**A target band gap among crystals that contain tin**

There are 10 crystals that contain tin to choose from, and the target is a band gap of 2.466 eV, within 0.100 eV. Each candidate gets its own r2SCAN0 calculation in VASP 6.6.1. The atoms sit where a prior relaxation with HSE06 placed them. For every candidate, the mean atomic mass is known in advance, as follows.

```
candidate            structure  mean atomic mass (u)
BaSnO3        cubic perovskite                 60.81
ZnCdCu4Sn2S8                C2                 57.87
SnO2                     I-42d                 50.24
BaCaSnO4                Cmc2_1                 51.44
CdCu2SnS4                  I-4                 60.81
BaSrSnO4                Cmc2_1                 58.24
Cu2ZnSnS4                  I-4                 54.93
SrSnO3                  I4/mcm                 50.87
Na2ZnSnSe3S                 Cm                 62.38
ZnIn2SnP4                 Amm2                 67.20
```

Previous results offer a hint for crystals that contain tin: where the mean atomic mass is higher, the band gap is mostly smaller.

1. A calculation for ZnCdCu4Sn2S8 opens the search and yields 2.219 eV.
2. Below the target, then. Next in line is Cu2ZnSnS4, chosen for its lower mean atomic mass of 54.93 u, and it gives 2.354 eV.
3. Joining the last two results with a straight line points to a mean atomic mass of roughly 52.49 u. That makes BaCaSnO4, with 51.44 u, the next choice. It returns 5.394 eV.

In the end, no crystal turned up. Between 51.44 u and 54.93 u is where the mean atomic mass of the sought crystal ought to fall, according to both the rule behind the search and the values obtained so far, but every candidate not yet tried lies outside that band. The best near miss was Cu2ZnSnS4, at 2.354 eV.